Searching elemental crystals for a target maximum zone-centre phonon frequency without LO shift

Which of 15 elemental crystals has a maximum zone-centre phonon frequency without LO shift of 522 cm⁻¹, within 20 cm⁻¹? The maximum zone-centre phonon frequency without LO shift is determined for one candidate at a time with SIESTA using WC. The mean nearest-neighbour distance of each candidate is known from earlier calculations and is listed in the following table.

| candidate | structure | mean nearest-neighbour distance (Å) |
|---|---|---|
| In | P6_3/mmc | 3.3166 |
| Sn | I4_1/amd | 3.0422 |
| Co | hcp | 2.4460 |
| Al | P6_3/mmc | 2.8333 |
| Si | P6_3/mmc | 2.3610 |
| Li | hcp | 3.0576 |
| Zr | hcp | 3.1572 |
| Sc | hcp | 3.1702 |
| Si | diamond | 2.3660 |
| Lu | hcp | 3.3228 |
| Ti | hcp | 2.8435 |
| Ni | hcp | 2.4517 |
| Ru | hcp | 2.6425 |
| La | P6_3/mmc | 3.6425 |
| Rh | hcp | 2.6746 |

Since earlier results for elemental crystals show that those with a larger mean nearest-neighbour distance mostly have a lower maximum zone-centre phonon frequency without LO shift, the mean nearest-neighbour distance of each candidate offered a guide to where its maximum zone-centre phonon frequency without LO shift would lie.

1. Calculated first, Lu has a maximum zone-centre phonon frequency without LO shift of 130 cm⁻¹.
2. Because the last value is too low, Si (P6_3/mmc) is chosen next for its smaller mean nearest-neighbour distance of 2.3610 Å, yielding 512 cm⁻¹.

As this result meets the target within the tolerance, this crystal is the one being looked for, and the search was complete after two runs.